Calculations with PBE+D3(BJ) in GPAW were used to locate the pressure at which the band gap of NbBr2Cl2 (Cm) came to 0.80 eV, within 0.01 eV. Only the settings 0, 1.5, 3 and 6 GPa were available for the calculations.

The search began at 0 GPa, which gave 0.86 eV.

With the first result too high at an end of the available range, all remaining candidates lay on a single side. 1.5 GPa was tried next and gave 0.80 eV. This value fell within the tolerance, so the search was concluded after two runs.